**Finding the biaxial strain in the (0001) plane that gives Ga2In2SeS3 (P3m1) the wanted mean nearest-neighbour distance**

The question is at which biaxial strain in the (0001) plane the mean nearest-neighbour distance of Ga2In2SeS3 (P3m1) reaches 2.487 Å, within 0.001 Å. We answer it with PBE+D3(BJ) calculations in GPAW 26.7.0. We can only run the calculation at a fixed set of settings, namely 0, +0.5, +1 and +1.5 %.

So first we try 0 %. That gives 2.478 Å. The value so far is too low. We know that stretching a crystal usually moves its atoms apart, so the next setting should lie on the side that corrects this. That points to +0.5 %, which gives 2.483 Å. Using a straight line through the two latest runs, we'd expect the target at about +0.90 %. We run the nearest setting, +1 %, and get 2.488 Å. So the result falls within the tolerance, and the search is finished after three runs.